Among 9 crystals that contain tin, I looked for one with a volume per atom of 25.287 Å³, give or take 0.100 Å³. Each candidate was calculated separately with PBE in VASP.

These are the candidates, along with their mean atomic mass, which is already known:

| candidate | mean atomic mass (u) |
|---|---|
| SnF3 (P6mm) | 43.93 |
| Sn3As (Cu3Au type) | 107.76 |
| PdSn2Se5 (Cmcm) | 92.34 |
| SnBr4Cl (F-43m) | 78.96 |
| Mg3Sn2N2 (P-62m) | 48.34 |
| Sn4SeS3 (I4/mmm) | 81.25 |
| GeSn5 (Cmmm) | 111.03 |
| MoSn (zinc blende) | 107.33 |
| SnCl (R-3m) | 77.08 |

The earlier results for crystals that contain tin point to a trend: a higher mean atomic mass mostly goes along with a larger volume per atom. That's what guides the choice here. I started with Mg3Sn2N2, which gives 25.095 Å³. Too low means going to a higher mean atomic mass. For SnCl (mean atomic mass 77.08 u) the result is 25.349 Å³. It's within the tolerance, so this is the one. Total: two runs.